Adjusting pressure to reach a set lattice parameter a for SrHfAl2O6 (P4/mmm)

The lattice parameter a of SrHfAl2O6 (P4/mmm) is to be brought to 3.6993 Å (tolerance 0.0020 Å) by varying the pressure. Each run uses PBE in GPAW 26.7.0. Settings that can be run are limited to 0, 1.5, 3 and 6 GPa.

Starting at 0 GPa, the result is 3.7180 Å. Current value: too high. Since pressure usually shortens the lattice parameters, the next setting is 1.5 GPa. Result: 3.7089 Å.

From a linear estimate through the last two points, the target lies at about 3.1 GPa. The nearest setting available is 3 GPa, which gives 3.7001 Å. That meets the target 3.6993 Å within tolerance. Search stopped after three runs.